### Finding the pressure that gives BaInP (I4_1md) a set lattice parameter a

We sought the pressure at which the lattice parameter a of BaInP (I4_1md) reached 4.68 Å to within 0.01 Å, using LDA calculations in SIESTA. Runs were possible only at 0, 1.5, 3 and 4.5 GPa.

A first run at 3 GPa gave 4.66 Å. The value was too low. Since pressure usually shortens the lattice parameters, the next run used 0 GPa, which gave 4.77 Å. With the target between the values at 0 GPa and 3 GPa, the next choice was 1.5 GPa. This gave 4.71 Å. No setting met the tolerance. The target of 4.68 Å lay between the results for 1.5 GPa and 3 GPa, which are neighbouring settings, but neither was close enough. The closest was 3 GPa, at 4.66 Å, and a straight line between the two results reached the target at about 2.4 GPa.